**Search over pressure for the mean nearest-neighbour distance of GeC (P3m1)**

GeC (P3m1), mean nearest-neighbour distance. Want 1.9905 Å, within 0.0030 Å. Will scan pressure. PET-OMat-S calculations in UPET 0.3.1. Settings are limited to 0, 5, 10 and 20 GPa. Other values cannot be run.

First calculation at 5 GPa gives 1.9733 Å.

So far the value is too low. We know that pressure usually brings the atoms closer together. That points to 0 GPa, which gives 1.9923 Å.

This is within the tolerance of the target. The search ends.